Which of the crystals that contain germanium reaches a given density

The question here is which of 11 crystals that contain germanium reaches a density of 9.336 g/cm³, within 0.100 g/cm³. Candidates are calculated one after the other with PET-OMAD-S, using UPET. The following table shows the mean atomic mass of all candidates, known in advance.

| candidate | mean atomic mass (u) |
|---|---|
| Ge3SnO8 (Immm) | 38.7 |
| SiGeSn2 (P2/m) | 84.5 |
| Ge4TeSe2S (C2/m) | 76.0 |
| GePb5C4 (P3m1) | 115.7 |
| SiGe4Sn3 (P-43m) | 84.3 |
| SiGe4Sn (I-4m2) | 72.9 |
| GeSn3 (P2/m) | 107.2 |
| GePb2C (Pmn2_1) | 124.8 |
| SiGe4 (C2/m) | 63.7 |
| CdAg2GeS4 (Pmn2_1) | 66.1 |
| WGePbO6 (P2) | 62.2 |

The choice of candidates is guided by earlier results for crystals that contain germanium. In these, a higher mean atomic mass has mostly come with a higher density.

For the first candidate, SiGe4Sn, the calculation gives 5.035 g/cm³. That is below the target. The next candidate therefore has a higher mean atomic mass: GePb5C4, at 115.7 u, which gives 9.354 g/cm³. This is the crystal that was looked for, found after two runs.